For BiSb3Te6 (R3m), the biaxial strain in the (0001) plane is varied until the mean nearest-neighbour distance is 3.024 Å within 0.002 Å. Each run is an LDA calculation in CP2K. Possible settings: -4.5, -3, -1.5 and 0 % only.

Starting at 0 %: 3.039 Å.

Stretching a crystal usually moves its atoms apart. With the current value too high, that points to -3 %, which gives 3.010 Å.

The last two runs give a linear estimate of about -1.6 %. Nearest available: -1.5 %, with 3.024 Å.

The search ends with this run, as the result lies within the tolerance.